Target: a formation energy of -0.211 eV/atom, within 0.050 eV/atom, among 10 crystals that contain aluminium. Candidates are computed one by one using PBEsol in VASP 6.6.1.

Known values of the mean atomic mass for the candidates:

| candidate | mean atomic mass (u) |
|---|---|
| Al2GaIn2As5 (Imm2) | 73 |
| YScAl2In2N6 (P3m1) | 42 |
| Al4Ir15 (P4/mmm) | 157 |
| Al8Co3Ir5 (Pmmm) | 85 |
| KAlSnO4 (P31c) | 36 |
| AlIn4Sb2As3 (Cm) | 95 |
| AlCo2Ru (Heusler) | 61 |
| Li2AlCuAs2 (R3m) | 42 |
| ZnAlAuO4 (R3m) | 50 |
| AlCd (Fd-3m) | 70 |

Earlier results for crystals that contain aluminium show that those with a higher mean atomic mass mostly have a higher formation energy, which guides the choice.

The search begins with YScAl2In2N6, at -0.934 eV/atom. Below the target, hence Al8Co3Ir5 next, whose mean atomic mass of 85 u is higher. Result: -0.830 eV/atom. Since the value is too low, we pick AlIn4Sb2As3 with its higher mean atomic mass (95 u) and obtain -0.160 eV/atom. No untried candidate has a mean atomic mass between 85 u and 95 u, the range indicated by the results and the search rule. The search therefore ends after three runs without a match, with AlIn4Sb2As3 closest at -0.160 eV/atom.